At which biaxial strain in its plane does the maximum zone-centre phonon frequency without LO shift of ZrSnSe4 (single layer) come to 230.9 cm⁻¹, within a tolerance of 4.0 cm⁻¹? Calculations with r2SCAN, carried out in the unnamed code, are used to answer this. Runs were possible at 0, +1.5, +3 and +6 % only, and the discussion below is confined to these settings.

The search begins at 0 %, where the result is 259.8 cm⁻¹. An extreme setting was chosen for the first run, and the result exceeds the target. Consequently the search is confined to one side of the range. The next run, at +3 %, returns 240.7 cm⁻¹.

Proceeding in the same direction, as the last step was insufficient, the next run at +6 % yields 221.6 cm⁻¹. A linear interpolation between the results for +3 % and +6 % suggests that the target of 230.9 cm⁻¹ would be reached at approximately +4.5 %. These two settings are neighbours, however, and neither yields a result within the tolerance, so the search ends without a match. The closer of them is +6 %, with 221.6 cm⁻¹.